## Screening crystals that contain tungsten for a wanted maximum zone-centre phonon frequency without LO shift

Which of these 10 crystals that contain tungsten has a maximum zone-centre phonon frequency without LO shift of 287.64 cm⁻¹, to within 20.00 cm⁻¹? We work through them one at a time with PBEsol in the unnamed plane-wave code. Before starting, it helps to have the volume per atom of each candidate at hand. These values come from earlier calculations:

| candidate | volume per atom (Å³) |
|---|---|
| Ta3Ru2W (P4/mmm) | 15.85 |
| TiW4 (R-3m) | 15.56 |
| Ta2WGe3 (Cmcm) | 16.96 |
| TaW (Cmmm) | 16.50 |
| Nb2W2CN3 (P3m1) | 10.38 |
| TaWSi4 (Cmmm) | 13.85 |
| AlWO4 (C2/m) | 9.91 |
| CrWSi4 (C2/m) | 12.55 |
| WMoC (Pmn2_1) | 12.23 |
| TiWSi2 (P-6m2) | 14.57 |

A useful guide for crystals that contain tungsten: in earlier results, a larger volume per atom mostly came with a lower maximum zone-centre phonon frequency without LO shift. We choose candidates with this in mind.

1. We start with Nb2W2CN3, which gives 716.62 cm⁻¹.
2. The result is above the target. We move to a larger volume per atom and pick TiWSi2 (14.57 Å³), which gives 424.14 cm⁻¹.
3. Drawing a straight line through the last two points, we expect the target near a volume per atom of 16.53 Å³. So we take TaW (16.50 Å³) and get 199.46 cm⁻¹.
4. Fitting a straight line to the last two results gives an estimated volume per atom of 15.74 Å³. Ta3Ru2W, at 15.85 Å³, is the best match left. It yields 203.01 cm⁻¹.
5. Below target, so we go to TiW4, whose volume per atom is smaller at 15.56 Å³. Result: 292.78 cm⁻¹.

This is within the tolerance, so the search ends with this crystal after five runs.